Among 14 crystals that contain phosphorus, we want one with a density of 5.7 g/cm³, accepting a deviation of up to 0.2 g/cm³. The candidates are run one by one with PBE+D3(BJ) in VASP 6.6.1.

For each candidate we already know the mean atomic mass, as shown below.

| candidate | mean atomic mass (u) |
|---|---|
| LiInPBr (R3m) | 58.2 |
| Mg3AsP (Cmme) | 35.8 |
| ZrMoPI (Pmm2) | 86.3 |
| Ga4As3P (Cm) | 66.8 |
| Mg2PCl (R3m) | 28.8 |
| AlBP2 (P3m1) | 24.9 |
| AlB5P6 (P-62m) | 22.2 |
| NbPBr (P3m1) | 67.9 |
| CoP4 (Immm) | 36.6 |
| BiAsPI (P3m1) | 110.4 |
| GaB7PN7 (Imm2) | 17.2 |
| BP (P-6m2) | 20.9 |
| InBPN (P-6m2) | 42.7 |
| Hg6SbP (P-6m2) | 169.5 |

Within crystals that contain phosphorus, earlier results link a higher mean atomic mass to a higher density in most cases. This relation shapes the choice of candidates. A first run for LiInPBr yields 4.2 g/cm³. The result is below the target, which points to a crystal with a higher mean atomic mass. Next is ZrMoPI (86.3 u), giving 7.0 g/cm³. A straight line through the last two results puts the target at a mean atomic mass of about 73.3 u. Of the remaining candidates, NbPBr (67.9 u) comes nearest, and it gives 5.6 g/cm³. The result lies close enough to 5.7 g/cm³, which makes this crystal the one we wanted. The search ended after three runs.